We look for the biaxial strain in the (0001) plane that gives Cu3BiS3 (R-3) an in-plane stress of 1.934 GPa, within 0.200 GPa, using PET-OMAD-S+D3(BJ) calculations in UPET 0.3.1. Keep in mind that calculations are possible at -1.6, -0.8, +0.8 and +1.6 % only.

A first calculation at -0.8 % yields -0.997 GPa. So far the result is too low, and it is known that more stretching needs more tensile stress. The search therefore continues with +0.8 % and obtains 1.027 GPa. A straight line through the last two runs reaches the target at about +1.52 %. The nearest available setting is +1.6 %, which gives 2.032 GPa. With this, the result is within the tolerance and we stop after three runs.

The table below lists every run described above, in the order in which they were made.

| strain (%) | in-plane stress (GPa) |
|---|---|
| -0.8 | -0.997 |
| 0.8 | 1.027 |
| 1.6 | 2.032 |